# Searching among crystals of space group P-42m for a set value of maximum zone-centre phonon frequency without LO shift

Among 9 crystals of space group P-42m, which one has a maximum zone-centre phonon frequency without LO shift of 707.24 cm⁻¹? The tolerance is 10.00 cm⁻¹. Candidates are calculated one after another with PBEsol in VASP.

The table below gives the bulk modulus of each candidate, taken from earlier calculations.

| candidate | bulk modulus (GPa) |
|---|---|
| ScAlB2N4 | 236.19 |
| Al4Bi2SbAs | 51.65 |
| Zr3HfO8 | 194.84 |
| Y2ScAlN4 | 137.81 |
| Si5Sn2Pb | 64.10 |
| ScAl2InN4 | 168.08 |
| Al2CdTe4 | 33.40 |
| Al4SbAsP2 | 72.75 |
| AlGaIn2Sb4 | 46.40 |

Among crystals of space group P-42m, a higher bulk modulus mostly goes with a higher maximum zone-centre phonon frequency without LO shift. The search uses this rule to choose the next candidate.

1. The calculation for Al2CdTe4 comes first. It yields 345.43 cm⁻¹.
2. Too low, so we move to a higher bulk modulus. The candidate is ScAl2InN4, at 168.08 GPa. The calculation yields 662.92 cm⁻¹.
3. A straight line through the last two results puts the target at a bulk modulus of about 186.88 GPa. Of the crystals left, Zr3HfO8 comes nearest with 194.84 GPa, and it gives 706.67 cm⁻¹.

This is the crystal that was looked for. No further candidates need to be checked.